At which strain along [100] under uniaxial stress does the uniaxial stress of YRe2SiC (Cmcm) come to -2.1 GPa, within 0.2 GPa? I answered this with calculations using PET-OMat-S in UPET. Only -1.5, -0.75, +0.75 and +1.5 % can be used as settings.

At +0.75 %, the first calculation yields 1.3 GPa. The value so far is too high. Since more stretching needs more tensile stress, I moved to -1.5 %, which gave -2.2 GPa.

This falls within the tolerance, which ends the search after two runs. By interpolation between the runs, the value of exactly -2.1 GPa corresponds to roughly -1.436 %.